We look for the strain along [11-20] under uniaxial stress at which the volume per atom of GaMo2C (P6_3/mmc) reaches 13.231 Å³, within 0.007 Å³, using r2SCAN in VASP. Only the settings -0.75, 0, +0.75 and +1.5 % are available for runs.

Starting at 0 %, the calculation yields 13.275 Å³. It is known that stretching a crystal usually gives it more volume. As the current value is too high, the search moves to -0.75 % and obtains 13.229 Å³. Since this falls within the tolerance, no further run is needed. Between the runs, an interpolation puts exactly 13.231 Å³ at about -0.717 %.